The question is which strain along [001] under uniaxial stress gives BaSnO3 (cubic perovskite) a transverse strain of -0.261 %, allowing a deviation of 0.030 %. I answer it with the chgnet package, at the CHGNet 0.3.0+D3(BJ) level. For this question I am restricted to runs at -1, -0.5, +0.5 and +1 %.

The run at -1 % comes first and gives 0.295 %. So far the result is too high. It is known that a crystal that is stretched in one direction usually shrinks across it. This points me to -0.5 %, and that run gives 0.141 %. From the last two runs, a straight line points to about +0.81 %. At +1 %, the nearest available setting, the result is -0.257 %. With this value inside the tolerance, the search is complete after three runs.

The table below gathers every run from this entry, in the order I carried them out.

```
strain (%)  transverse strain (%)
-1                          0.295
-0.5                        0.141
1                          -0.257
```